Searching among films with (0001) faces for a given ionisation energy

In this exercise, the ionisation energy of 11 films with (0001) faces is calculated candidate by candidate with PBEsol in GPAW, until one is found at 8.44 eV within 0.20 eV. Earlier calculations provide the band gap for every candidate. These values are collected below.

```
candidate	crystal structure	film	band gap (eV)
Lu2S3(0001)	R-3c	12.0 Å	2.1
GeO2(0001)	P3_121	17.1 Å	3.2
Ga2Se3(0001)	P6_122	6.4 Å	1.7
Si3Br(0001)	–	10 Å, H-capped, Br at the surface	0.6
K3Sb(0001)	P6_3/mmc	16.0 Å	0.5
Y2O3(0001)	–	10 Å, Y at the surface	2.5
Na3Bi(0001)	P6_3/mmc	9.6 Å	0.2
Si4Br(0001)	–	13 Å, H-capped, Br at the surface	0.5
Sn3N4(0001)	P6_3/m	6.9 Å	0.2
Mg2Pt3O8(0001)	R-3m	9.7 Å	1.7
LuF3(0001)	P-3c1	10.3 Å	6.9
```

The choice is guided by a tendency seen in earlier results for films with (0001) faces: a larger band gap mostly goes with a higher ionisation energy. The first candidate is K3Sb(0001). Its ionisation energy comes out as 2.38 eV. The result falls short of the target. We therefore turn to LuF3(0001), whose band gap is larger at 6.9 eV, and obtain 8.83 eV. The result exceeds the target. We therefore turn to GeO2(0001), whose band gap is smaller at 3.2 eV, and obtain 8.33 eV. The result matches the target of 8.44 eV within the tolerance, so this is the crystal we were looking for.